Search over pressure for a set lattice parameter c in Ni3Sn4 (C2/m)

This entry looks for the pressure at which Ni3Sn4 (C2/m) has a lattice parameter c of 5.1683 Å, within 0.0100 Å. The runs use PET-OMat-S in UPET. No setting other than 0, 5, 10, 15 and 20 GPa is open for a run.

The search starts at 10 GPa. The result there is 5.1382 Å. So far the result is too low. Since pressure usually shortens the lattice parameters, the search moves to 0 GPa. The value there is 5.2624 Å.

The target lies between the results at 0 GPa and 10 GPa. The next run is at 5 GPa, between the two. It gives 5.1947 Å. Between 5 GPa and 10 GPa there is no further setting. The target of 5.1683 Å lies between their two results. Each misses it by more than the tolerance. The closer is 5 GPa, giving 5.1947 Å. A linear estimate places the target near 7.3 GPa.